This section determines the pressure at which the density of SrO (CsCl type) reaches 6.326 g/cm³, within 0.050 g/cm³. The question is answered by calculations with rigid-ion Morse in LAMMPS 22 Jul 2025. Results can be obtained at 0, 5, 10, 15 and 20 GPa, and at no other settings.

The first run, at 0 GPa, gives 5.782 g/cm³. The result so far is too low. The relation that pressure raises the density determines the side on which the search continues, and the calculation at 10 GPa yields 6.319 g/cm³. With this result the target of 6.326 g/cm³ is met within the tolerance, and the search is complete.